**Selecting a crystal from crystals of space group I-42m that contain tellurium by its density**

Which of 10 crystals of space group I-42m that contain tellurium has a density of 6.2 g/cm³, to within 0.1 g/cm³? To answer this, the density is calculated candidate by candidate with LDA, using CP2K. The candidates are listed below together with their mean atomic mass, which is known beforehand.

```
candidate,mean atomic mass (u)
Al4GeSb2Te,69
CdAg2SiTe4,108
Ag2HgSiTe4,119
CdAg2SnTe4,120
Cu2HgPbTe4,131
CdCu2SnTe4,109
Cu2HgSnTe4,120
Cu2HgGeTe4,114
Cu2HgSiTe4,108
Al2CuAgTe4,92
```

In earlier results for crystals of space group I-42m that contain tellurium, those with a higher mean atomic mass have mostly shown a higher density too, and the selection of candidates relies on this. The search starts with Cu2HgSnTe4, whose density is calculated to be 6.8 g/cm³. To bring the value down toward the target, a crystal with a lower mean atomic mass is chosen next: CdAg2SiTe4, at 108 u, which gives 6.0 g/cm³. From the last two results on a straight line, the target lies at about 111 u in mean atomic mass. The run on CdCu2SnTe4 (109 u) gives 6.2 g/cm³. With this value inside the tolerance, the crystal sought has been found, and the search ends after three runs.